### Screening crystals of two elements for a target elastic constant C44

I was looking for one among 11 crystals of two elements with an elastic constant C44 of 100.88 GPa, to within 3.00 GPa. Each candidate was calculated in turn in SevenNet using SevenNet-0+D3(BJ). Earlier calculations had given the volume per atom for every candidate, listed below.

\begin{tabular}{lr}
\hline
candidate & volume per atom (Å³) \\
\hline
HgSe (zinc blende) & 29.6 \\
GaN (wurtzite) & 11.5 \\
InN (wurtzite) & 15.7 \\
CdSe (wurtzite) & 28.8 \\
MgBr2 (CdI2 type) & 26.8 \\
InTe (R3m) & 35.4 \\
InSe (R3m) & 29.8 \\
AlN (wurtzite) & 10.4 \\
MgO (zinc blende) & 12.0 \\
Sb2Te3 (R-3m) & 31.3 \\
KCl (rock salt) & 30.8 \\
\hline
\end{tabular}

For crystals of two elements, a larger volume per atom had mostly gone with a lower elastic constant C44 in earlier results. I chose candidates with that in mind.

The search began with HgSe, for which I got 11.73 GPa. The result was below the target, so the next candidate needed a smaller volume per atom. I chose AlN (10.4 Å³), which gave 99.14 GPa. That matched the target of 100.88 GPa within the tolerance, which made this crystal the answer.